We looked for a crystal among 9 crystals of space group Pnnm whose formation energy is -0.305 eV/atom, with a tolerance of 0.030 eV/atom. Each candidate was calculated in turn with PBE in VASP.

For every candidate the mean atomic mass is already known, and we list it here.

| candidate | mean atomic mass (u) |
|---|---|
| LuFe2Co2Pb2 | 117.0 |
| ErFe4Ge2 | 76.6 |
| OsSb2 | 144.6 |
| OsP2 | 84.1 |
| Ag3Ir | 129.0 |
| OsAs2 | 113.4 |
| TiCrP4 | 37.3 |
| NiP2 | 40.2 |
| Ta6Mn4Au5 | 152.7 |

For crystals of space group Pnnm, a higher mean atomic mass usually goes along with a higher formation energy, based on earlier results. This helped us choose the next candidate.

1. We started with LuFe2Co2Pb2, which gives 0.189 eV/atom.
2. The result is too high. TiCrP4, with a mean atomic mass of 37.3 u, is a candidate with a lower mean atomic mass, and it gives -0.492 eV/atom.
3. The value is below the target, so we picked ErFe4Ge2, which has a higher mean atomic mass (76.6 u). Its result is -0.321 eV/atom.

Since this is within the tolerance of the target, we can stop here.